At what pressure does AgAuSb2 (Cmmm) have a lattice parameter b of 5.4770 Å, within 0.0090 Å? Calculations with LDA in VASP 6.6.1 answer this. Runs exist for 0, 1.5, 3 and 4.5 GPa only.

At 0 GPa, the starting point, the result is 5.6488 Å.

Given that pressure usually shortens the lattice parameters, and that the present result is too high, the search continues with 3 GPa. The value there is 5.5347 Å.

Drawing a straight line through the two latest results puts the target near 4.5 GPa. At 4.5 GPa, the nearest setting, the result is 5.4709 Å.

The search is complete after three runs, since the result lies within the tolerance.